The question here is at which share of Ga replaced by Fe the lattice parameter a of GaAs (wurtzite) reaches 4.0407 Å, within 0.0030 Å. We answer it with MACE-MPA-0 calculations in MACE. The set of settings that can be run is fixed to 0, 5.56, 12.5 and 25 %.

At 0 %, the first calculation comes out at 4.0541 Å.

With the first run at the end of the range already too high, every remaining candidate lies on one side. The workflow picks 5.56 % and obtains 4.0421 Å. At 5.56 % we reach 4.0421 Å, so the target is met. In all, two runs were needed.